At which share of C replaced by Ge does the mean nearest-neighbour distance of SiC (zinc blende) come to 2.3884 Å, within 0.0300 Å? Calculations with r2SCAN in the unnamed code answer this. Runs can only be set up at the following settings: 0, 25, 50, 75 and 100 %.

The first run, at 75 %, gives 2.1518 Å.

At this point the result is too low, but one run cannot show the direction. A second run at 50 % yields 2.0746 Å.

Wrong direction. On the other side, at 100 %, the result is 2.4013 Å.

The target of 2.3884 Å is now met within the tolerance, and the search is complete.